### Screening crystals of space group P-4m2 for a target elastic constant C13

Target: an elastic constant C13 of 53.3 GPa, within 2.0 GPa. Candidates: 8 crystals of space group P-4m2. Method: LDA in VASP 6.6.1, one candidate at a time.

The following table gives the known mean nearest-neighbour distance of the candidates. All values are from earlier calculations.

```
candidate  mean nearest-neighbour distance (Å)
Si2GeC                                   2.053
Ga2SbAs                                  2.501
HgCdSe2                                  2.616
Al3InSb4                                 2.674
MgZn2CdO4                                1.981
In2SbP                                   2.620
Al2SbAs                                  2.519
In2SbAs                                  2.678
```

In earlier results for crystals of space group P-4m2, the mean nearest-neighbour distance and the elastic constant C13 mostly move in opposite directions. A larger mean nearest-neighbour distance points to a lower elastic constant C13. This guides the search.

We start with In2SbAs. It gives 41.8 GPa. This is too low. So a crystal with a smaller mean nearest-neighbour distance is next: HgCdSe2, with 2.616 Å. It gives 52.0 GPa. This crystal meets the target of 53.3 GPa. The search ends here.